This search looks among 14 crystals that contain phosphorus for an effective hole mass of 3.00 mₑ, within 0.10 mₑ, calculating one candidate at a time with r2SCAN in VASP.

Each candidate's minimum direct gap, known from earlier calculations, is given in the following table.

| candidate | structure | minimum direct gap (eV) |
|---|---|---|
| K3PCl6 | Fm-3m | 3.244 |
| Al6GaP7 | Cm | 2.234 |
| B5P3N2 | R3m | 1.372 |
| SrMg2AsP | P4mm | 2.093 |
| MgCuP | P4/nmm | 0.918 |
| Ga2CuPS2 | I-4m2 | 0.782 |
| Al4SbAsP2 | P-42m | 0.890 |
| GaInBP3 | Imm2 | 0.691 |
| Al2In4SbP5 | Cm | 0.519 |
| Ga4SbAs2P | P-42m | 0.527 |
| Al3Ga2In2P7 | I-4m2 | 1.902 |
| Zn2PHO5 | P-1 | 4.088 |
| Al2GaAs2P | P3m1 | 1.884 |
| AlPO4 | I-4 | 6.488 |

The choice is guided by earlier results for crystals that contain phosphorus: those with a larger minimum direct gap mostly have a larger effective hole mass.

First, GaInBP3 is calculated, giving 0.23 mₑ. Zn2PHO5 follows, as its minimum direct gap of 4.088 eV is larger and the last result was too low. The result is 3.06 mₑ. This is within the tolerance of the target, so this crystal is the one sought.